Using VASP 6.6.1 with PBE, the workflow calculates the density of 10 crystals that contain silicon one by one until it finds a value of 3.3 g/cm³, within 0.2 g/cm³. Already known for every candidate, the mean atomic mass is given in the following table.

| candidate | mean atomic mass (u) |
|---|---|
| Ni3Si (Fmm2) | 51.04 |
| SiB5 (P-6m2) | 13.69 |
| Si4Cl (R3m) | 29.56 |
| CdSi2 (CdI2 type) | 56.19 |
| Ba3TaGa3Si2O14 (P321) | 47.06 |
| Si2Sb5Se (P6/mmm) | 92.99 |
| Si3Se2 (I-4m2) | 48.44 |
| Ca5SiP2 (P4/mmm) | 36.30 |
| Si2Bi (Cmcm) | 88.38 |
| ZnSiP2 (I-42d) | 38.85 |

In earlier results for crystals that contain silicon, crystals whose mean atomic mass is higher mostly have a density that is higher, which serves as a guide for the selection.

The first candidate is SiB5, whose density comes out as 2.9 g/cm³.

Since the result lies below the target, a crystal with a higher mean atomic mass is taken next: Ca5SiP2, at 36.30 u, which gives 1.7 g/cm³.

For Ca5SiP2 the value moved away from the target, which the rule of thumb did not predict. The mean atomic mass therefore does not decide the outcome alone, and the search continues. Since the result lies below the target, a crystal with a higher mean atomic mass is taken next: CdSi2, at 56.19 u, which gives 4.6 g/cm³.

A straight line through the last two results puts the target at a mean atomic mass of about 47.27 u. Of the remaining candidates, Ba3TaGa3Si2O14 comes closest with 47.06 u, and it gives 5.4 g/cm³.

Here the rule of thumb fails: Ba3TaGa3Si2O14 moves the result away from the target, showing that the mean atomic mass alone does not determine it. The workflow continues with another candidate. Since the result lies above the target, a crystal with a lower mean atomic mass is taken next: ZnSiP2, at 38.85 u, which gives 3.3 g/cm³.

The result matches the target of 3.3 g/cm³ within the tolerance, so the search stops with this crystal.